# Target band gap in crystals that contain hafnium

We calculate the band gap of 15 crystals that contain hafnium one after the other with r2SCAN in VASP 6.6.1, until a value lies within 0.20 eV of 3.65 eV. The structures had been relaxed with PBEsol before these calculations.

Already available is the mean atomic mass of every candidate, as shown below.

| candidate | structure | mean atomic mass (u) |
|---|---|---|
| HfZn2SnO6 | P2_1/c | 52.40 |
| HfSi2SnO8 | Pm | 40.11 |
| HfTiSi6O16 | C2 | 27.12 |
| BaSrHfSnO6 | P4_2/mmc | 61.81 |
| HfZn2SiO6 | R3 | 43.33 |
| HfTiSi2 | Pmm2 | 70.63 |
| HfRuPb2O6 | Fm-3m | 79.00 |
| HfTi3O8 | P-4m2 | 37.51 |
| Sr4ZrHf2SnO12 | P2/m | 55.47 |
| BaCaHf2O6 | P4/mmm | 63.04 |
| Zr3Hf3O2 | C2 | 105.14 |
| HfTa | Cmmm | 179.72 |
| Hf2TiVO8 | C2/m | 48.65 |
| Hf2TaSi3C6 | P3m1 | 57.85 |
| ZrHf2TiN4 | Cm | 69.01 |

Earlier results for crystals that contain hafnium show that those with a higher mean atomic mass mostly have a smaller band gap. This guides the choice of candidates.

The first candidate is Hf2TiVO8, with a band gap of 0.58 eV. Below target, so the search moves to HfTiSi6O16, with a lower mean atomic mass (27.12 u), and obtains 5.02 eV. The last two results, on a straight line, place the target near a mean atomic mass of 33.76 u. We take HfTi3O8, the closest of the rest at 37.51 u, and obtain 2.74 eV. With three runs completed, the results and the guiding rule narrow the mean atomic mass of the wanted crystal to the range from 27.12 u to 37.51 u. The candidate list contains no untried crystal in this range, so the search ends here. The nearest result was 2.74 eV, for HfTi3O8.